To see where the band gap of CdGeI4 (Pm) comes to 1.713 eV within 0.008 eV, I varied the strain along [010] under uniaxial stress and calculated each case with PBE+D3(BJ) in VASP 6.6.1. Of all the settings, only -2.25, -1.5, -0.75 and 0 % are open to me for runs.

The first calculation was at 0 %. It came out at 1.811 eV. The value from my first run was too high, and that run had used the last setting available in that direction. That left one side only, so I tried -1.5 % and got 1.732 eV. The direction was right but the step too small, so the next run was at -2.25 %, which gave 1.693 eV. I could not find a setting within the tolerance. The target, 1.713 eV, lies between what I got for -2.25 % and for -1.5 %, which are next to each other in the list. -1.5 % is closer, with 1.732 eV, and linear interpolation suggests the target would be reached near -1.87 %.